Among 10 crystals of space group Pmm2, the aim is to find a crystal with a minimum optical phonon frequency of 39 cm⁻¹, within 2 cm⁻¹. The calculations use PBE in Quantum ESPRESSO 7.5 and treat one candidate at a time.

The table below collects the volume per atom of the candidates, as found in earlier calculations.

```json
[
  {"candidate": "InBSbP", "volume per atom (Å³)": 22.032},
  {"candidate": "MgZn3Te4", "volume per atom (Å³)": 30.695},
  {"candidate": "InBSbAs", "volume per atom (Å³)": 23.554},
  {"candidate": "GaInSbP", "volume per atom (Å³)": 28.006},
  {"candidate": "WMoN2", "volume per atom (Å³)": 10.267},
  {"candidate": "Zn2Cd2TeSe3", "volume per atom (Å³)": 28.052},
  {"candidate": "BC2N", "volume per atom (Å³)": 5.922},
  {"candidate": "MgZnSeS", "volume per atom (Å³)": 23.294},
  {"candidate": "Al3BAs2P2", "volume per atom (Å³)": 19.674},
  {"candidate": "CaTi2PbO6", "volume per atom (Å³)": 13.587}
]
```

Since earlier results for crystals of space group Pmm2 show that those with a larger volume per atom mostly have a lower minimum optical phonon frequency, the volume per atom of each candidate offered a guide to where its minimum optical phonon frequency would lie.

The first candidate is Al3BAs2P2, and its minimum optical phonon frequency comes out as 84 cm⁻¹. With the value too high, a candidate with a larger volume per atom follows. InBSbP, whose volume per atom is 22.032 Å³, gives 50 cm⁻¹. The last two results, joined by a straight line, point to a volume per atom of about 22.795 Å³. Running MgZnSeS (23.294 Å³), the nearest remaining, gives 80 cm⁻¹. Against the rule of thumb, MgZnSeS took the result further from the target. The volume per atom is therefore not all that matters, and the search proceeds. With the value too high, a candidate with a larger volume per atom follows. InBSbAs, whose volume per atom is 23.554 Å³, gives 38 cm⁻¹. This matches the target of 39 cm⁻¹, so the search stops with this crystal.